# Finding a crystal with a set maximum zone-centre phonon frequency without LO shift among crystals of three elements

The search covers 13 crystals of three elements, looking for a maximum zone-centre phonon frequency without LO shift of 330 cm⁻¹ within 20 cm⁻¹. I calculated the maximum zone-centre phonon frequency without LO shift for one candidate at a time, with r2SCAN+D4 in the unnamed plane-wave code.

Earlier calculations give the bulk modulus for every candidate, listed here:

```json
[
  {"candidate": "Li3SI", "structure": "R3", "bulk modulus (GPa)": 27.5},
  {"candidate": "Al3BP4", "structure": "P-43m", "bulk modulus (GPa)": 104.6},
  {"candidate": "CsSe2O6", "structure": "Fd-3m", "bulk modulus (GPa)": 136.1},
  {"candidate": "LuGaO3", "structure": "R-3", "bulk modulus (GPa)": 195.2},
  {"candidate": "In3AsP2", "structure": "I-4m2", "bulk modulus (GPa)": 66.5},
  {"candidate": "InCuSe2", "structure": "P6_3/mmc", "bulk modulus (GPa)": 55.8},
  {"candidate": "K4Br3Cl", "structure": "Im-3m", "bulk modulus (GPa)": 20.4},
  {"candidate": "Ga3InAs4", "structure": "P-43m", "bulk modulus (GPa)": 70.3},
  {"candidate": "CuInS2", "structure": "P6_3/mmc", "bulk modulus (GPa)": 69.1},
  {"candidate": "Al3BN4", "structure": "P-43m", "bulk modulus (GPa)": 235.4},
  {"candidate": "CsS2O6", "structure": "R-3m", "bulk modulus (GPa)": 150.6},
  {"candidate": "BiSbSe3", "structure": "R3m", "bulk modulus (GPa)": 32.2},
  {"candidate": "In2SeS", "structure": "P-6m2", "bulk modulus (GPa)": 27.1}
]
```

A helpful pattern from earlier work on crystals of three elements is that those with a higher bulk modulus mostly have a higher maximum zone-centre phonon frequency without LO shift. We can use that to decide which candidate to try.

The search begins with CsSe2O6. Its maximum zone-centre phonon frequency without LO shift is 545 cm⁻¹. This is more than the target, which points toward a lower bulk modulus. In3AsP2, with 66.5 GPa, gives 325 cm⁻¹. That is close enough to 330 cm⁻¹, so the search stops with this crystal.